The question is at which pressure the minimum direct gap of KLiNb2O6 (R32) comes to 2.16 eV, within 0.01 eV. The runs use PBEsol in VASP. Calculations can be done at 0, 3, 6 and 12 GPa and at no other setting.

Run 1 is at 0 GPa. It gives 1.94 eV. Run 1 was at an end of the available range. The value was too low. The search continues on the one remaining side. Setting 3 GPa gives 2.02 eV. Drawing a straight line through the last two results points to about 8.2 GPa. The next run is at 6 GPa, the nearest possible. It gives 2.07 eV. A linear estimate from the last two runs gives about 11.4 GPa. The run is made at 12 GPa, the nearest setting. Result: 2.16 eV. This lies within the tolerance. The search is complete after four runs.